Cs2PbCl6 (Fm-3m): tuning the minimum optical phonon frequency through the pressure

We seek the pressure at which Cs2PbCl6 (Fm-3m) has a minimum optical phonon frequency of 50.9 cm⁻¹. A deviation of 2.0 cm⁻¹ is accepted. The minimum optical phonon frequency is calculated with PBE, using Quantum ESPRESSO 7.5. Only the settings 0, 1.5, 3 and 6 GPa can be computed. Values between them are not available.

We begin at 0 GPa. The result is 31.7 cm⁻¹. The value from the first run is too low. That run used the outermost setting, so nothing lies further in that direction. We therefore turn to 1.5 GPa, and obtain 49.7 cm⁻¹. That value falls within the tolerance, and the search stops here.